The question for this entry: at which biaxial strain in its plane does the electron affinity of GeTe (single layer) reach 3.343 eV, within 0.009 eV? We answer it with HSE06@PBE calculations in GPAW 26.7.0. We did not relax the structures again here. They come from an earlier relaxation with r2SCAN. The setup allows runs at -1, 0, +1 and +2 % and at nothing in between.

We start at -1 % and get 3.155 eV. Because the first run already used an extreme setting and its value was too low, the search can only move in one direction. We tried +1 % next, which gives 3.258 eV. A linear estimate from the last two runs points to about +2.7 %. We run at the closest available setting, +2 %, and get 3.340 eV. This is close enough to the target of 3.343 eV, and the search stops after three runs.